## Which of the crystals that contain copper has the wanted Fermi velocity

Among 11 crystals that contain copper, we look for one with a Fermi velocity of 1.928 ×10⁵ m/s, within 0.300 ×10⁵ m/s. Each candidate is calculated in turn with PBE in VASP 6.6.1. Previous calculations supply the following values of mean nearest-neighbour distance:

```
candidate	structure	mean nearest-neighbour distance (Å)
TiNi2Cu	Heusler	2.519
Al2Cu	I4/mmm	2.644
Al2CuPt	Cm	2.571
TiNiCuW	F-43m	2.623
ZnCuO2	P3m1	1.970
Cu2Au	CdI2 type	2.601
AlCoCuPt	P4mm	2.513
TiCuS2	P-3m1	2.486
FeCu2	fluorite	2.423
Cu2SeO	P-4m2	2.104
LiCuRhBi	F-43m	2.781
```

Within crystals that contain copper, earlier results link a larger mean nearest-neighbour distance to a higher Fermi velocity in most cases. This points the search to the next candidate. Starting with FeCu2, we obtain a Fermi velocity of 3.370 ×10⁵ m/s. Since the value exceeds the target, Cu2SeO follows, with a smaller mean nearest-neighbour distance of 2.104 Å. It yields 4.627 ×10⁵ m/s. The calculation for Cu2SeO moved away from the target. The mean nearest-neighbour distance is therefore not the only guide, but the search goes on. Since the value exceeds the target, ZnCuO2 follows, with a smaller mean nearest-neighbour distance of 1.970 Å. It yields 2.024 ×10⁵ m/s. The search stops here, since this crystal meets the requirement. It took three runs.